Target: a lattice parameter a of 3.396 Å (within 0.006 Å) for Ta2W2Se5S3 (P3m1). The share of Se replaced by Te is varied and each setting is calculated with rVV10 in the unnamed plane-wave code. The answer is limited to the computed settings, which are 0, 20, 60, 80 and 100 %.

First run: 100 %, giving 3.500 Å. Because the first run, at the end of the range, gave too high a value, all remaining candidates lie on one side. The next is 60 %, with a result of 3.454 Å. Right direction, not far enough: the next run is at 20 %, giving 3.396 Å. The result lies within the tolerance, and the search stops here.